### Memo: share of S replaced by Te needed to reach a target lattice parameter a for GeS2 (I-42d)

The task is to locate the share of S replaced by Te at which GeS2 (I-42d) reaches a lattice parameter a of 5.7483 Å, with a tolerance of 0.0070 Å. Calculations were done with HSE06 in the unnamed code. Runs are available only at 0, 3.12, 5 and 12.5 %.

The first run, at 12.5 %, gives 5.8492 Å. Too high at the extreme setting means every candidate left lies on one side of it. The next run uses 3.12 % and returns 5.7685 Å. Drawing a straight line through the last two results puts the target near 0.8 %. At 0 %, the nearest setting available, the result is 5.7317 Å. For the neighbouring settings 0 % and 3.12 %, the results sit on either side of 5.7483 Å, but neither lies within tolerance. The search closes here without a match. Nearest is 0 % at 5.7317 Å, and linear interpolation suggests about 1.4 %.